The task: find, among 14 crystals that contain silicon, a crystal whose volume per atom is 9.617 Å³ within 0.600 Å³. We run PBE+rVV10L in VASP, one candidate at a time. We already have the mean atomic mass of each candidate, shown below.

| candidate | structure | mean atomic mass (u) |
|---|---|---|
| SiGe | zinc blende | 50.4 |
| V3Si | Pm-3n | 45.2 |
| HfSi5N8 | I-4 | 30.8 |
| SiC | P3m1 | 20.0 |
| WSi2 | I4/mmm | 80.0 |
| Sc3GaSi | Pm-3m | 46.5 |
| Si2Pb | P3m1 | 87.8 |
| Si2GeSnO8 | Cmm2 | 31.3 |
| ZrHfSiGeO8 | I-4m2 | 41.5 |
| Zr2SiAs | Pmn2_1 | 71.4 |
| Zr2SiPb | Pmn2_1 | 104.4 |
| CoIr3Si4 | Pm | 93.5 |
| HfSiGe4N8 | R3m | 43.5 |
| Si5GeN8 | I-4 | 23.2 |

The choice follows a trend seen for crystals that contain silicon. Earlier results show that a higher mean atomic mass mostly comes with a larger volume per atom. First up is ZrHfSiGeO8, which gives 11.428 Å³. Too high, which points to a lower mean atomic mass. Si2GeSnO8, at 31.3 u, gives 9.444 Å³. That matches the target 9.617 Å³ within the tolerance, so this is the crystal we wanted.